### Finding the pressure at which Si4Ge4SnC (R3m) reaches a target density

For Si4Ge4SnC (R3m), we look for the pressure that gives a density of 4.40 g/cm³ within 0.01 g/cm³. Each run is a calculation with PET-MAD-S 1.6 in UPET. Runs are available at 0, 1, 2 and 4 GPa and at no other settings.

At 2 GPa, the calculation yields 4.45 g/cm³. The value obtained so far is too high. Since pressure raises the density, the next run uses 0 GPa, which gives 4.35 g/cm³. A straight line through the last two runs reaches the target at about 1.0 GPa. The nearest available setting is 1 GPa, which gives 4.40 g/cm³. This agrees with the target of 4.40 g/cm³ within the tolerance, which concludes the search after three runs.